The task is to find a crystal with an electron affinity of 2.406 eV, within 0.100 eV, among 12 films with (001) faces. Each candidate is calculated separately with PBE in SIESTA.

The table below lists the band gap of each candidate, as known from earlier calculations.

\begin{tabular}{lrrr}
\hline
candidate & crystal structure & film & band gap (eV) \\
\hline
MgTiN2(001) & Pnma & 3.6 Å & 1.94 \\
ScAlO3(001) & C2/m & 11.5 Å & 3.40 \\
AlGaS3(001) & C2/m & 13.8 Å & 1.35 \\
BaWO4(001) & I4\_1/a & 12.9 Å & 4.41 \\
SrCuO2(001) & Cmcm & 4.0 Å & 0.36 \\
MgTa2O6(001) & P4\_2/mnm & 18.5 Å & 2.74 \\
ZrO2(001) & P4\_2/mnm & 8.1 Å & 2.89 \\
ZrHfO4(001) & P2\_1 & 5.3 Å & 3.31 \\
HfSiO4(001) & P2\_1/c & 10.0 Å & 3.37 \\
Sr2ZrHfO6(001) & P2\_1/c & 8.8 Å & 3.54 \\
MgZn2O3(001) & Immm & 13.5 Å & 0.78 \\
VMnO4(001) & P2\_1/c & 7.3 Å & 0.24 \\
\hline
\end{tabular}

Among films with (001) faces, a larger band gap has in earlier results mostly gone together with a smaller electron affinity. The search draws on this tendency.

1. A first calculation for ZrO2(001) gives an electron affinity of 2.003 eV.
2. The result falls short of the target. We therefore turn to MgTiN2(001), whose band gap of 1.94 eV is smaller. Its value is 2.421 eV.

This meets the target of 2.406 eV within the tolerance. The crystal sought has been found after two runs.